We want the density of ZnS (zinc blende) to be 4.01 g/cm³, within 0.01 g/cm³. The question is which biaxial strain in the (001) plane gives this. Calculations with Stillinger-Weber in LAMMPS 22 Jul 2025 answer it. Only the following settings can be computed: -1.5, 0, +1.5 and +3 %.

The first run is at 0 %. It gives 4.10 g/cm³. The value so far is too high. We know that stretching a crystal usually lowers its density. So the next setting is +1.5 %, on the side this points to. It gives 4.05 g/cm³. A linear estimate from the last two runs gives about +2.7 %. The nearest available setting is +3 %. There we get 4.01 g/cm³. This value is close enough to the target of 4.01 g/cm³. The search stops here.